At what biaxial strain in the (001) plane does the mean nearest-neighbour distance of C (diamond) reach 1.5282 Å, to within 0.0009 Å? We answer this with SCC-DFTB calculations in DFTB+. Calculations are available only at -2.25, -1.5, -0.75 and 0 %, so the answer has to be one of these settings.

Starting at 0 %, we find 1.5405 Å.

Because stretching a crystal usually moves its atoms apart and the current value is too high, the search moves to -1.5 %. The result there is 1.5282 Å.

The result is therefore acceptable and no further runs are needed.